Goal of this workflow: among 12 films with (100) faces that contain ruthenium, find one whose surface energy is within 0.04 J/m² of 1.26 J/m². The candidates are calculated one at a time in the unnamed plane-wave code at the PBE level. The table below lists the mean nearest-neighbour distance of each candidate, taken from earlier calculations.

```
candidate,crystal structure,film,mean nearest-neighbour distance (Å)
RuWO4(100),Cmmm,10.2 Å,1.93
IrRu2(100),Immm,6.8 Å,2.58
GdPdRuSi2(100),I-4m2,8.2 Å,2.52
Sr2HfRuO6(100),I4/m,5.7 Å,2.04
Al2GaPtRu2(100),Cmmm,8.5 Å,2.59
NiRu2Si6(100),Immm,7.7 Å,2.34
LuRu2Si2(100),I4/mmm,8.3 Å,2.50
Al4CuRu(100),P4/nmm,8.3 Å,2.46
Ru2SiGe(100),P2_1,9.6 Å,2.45
NiRuGe2(100),P2_1,4.8 Å,2.43
ZrNiRuSi2(100),I-4m2,3.8 Å,2.33
NiRuSiSn(100),Pmn2_1,7.4 Å,2.35
```

Previous results for films with (100) faces that contain ruthenium show surface energy mostly increasing with mean nearest-neighbour distance, so the candidates are chosen with that in mind.

To begin, we calculate Al2GaPtRu2(100) and obtain 1.93 J/m². Above target. Going to a smaller mean nearest-neighbour distance, we calculate NiRu2Si6(100) (2.34 Å) and get 1.25 J/m². That matches 1.26 J/m² within the tolerance, so this crystal is the one, found after two runs.